For LuPO4 (I4_1/amd), the pressure is varied until the mean nearest-neighbour distance equals 1.680 Å within 0.002 Å. All runs use PBE in GPAW. Runs can be performed at the following settings only: 0, 3, 6 and 12 GPa.

The first run is made at 0 GPa. Result: 1.685 Å. The value so far is too high. Since pressure usually brings the atoms closer together, 6 GPa was run next. It gave 1.670 Å. A linear estimate from the last two runs puts the target near 2.0 GPa. The closest setting available is 3 GPa, which gives 1.677 Å. A target of 1.680 Å falls between the results of the adjacent settings 0 GPa and 3 GPa. Both miss the tolerance. The best available is 3 GPa, at 1.677 Å. The target is reached at about 1.9 GPa on a straight line between the two results.